At which biaxial strain in the (100) plane does the minimum direct gap of Si2GeSnO8 (Pm) come to 3.51 eV, within 0.02 eV? This question is answered here with r2SCAN calculations in GPAW 26.7.0. Only the settings -2.25, -1.5, -0.75 and 0 % were available for the runs.

The first run, at 0 %, gives 3.16 eV.

A value below the target was obtained in the first run, which used a setting at one end of the range. The search is therefore continued on the one remaining side, with -1.5 %. The result is 3.38 eV.

Drawing a straight line through the last two results, the target would be reached at about -2.39 %. The closest setting available is -2.25 %, and it gives 3.51 eV.

This meets the target: at -2.25 % the result is 3.51 eV, after three runs in total.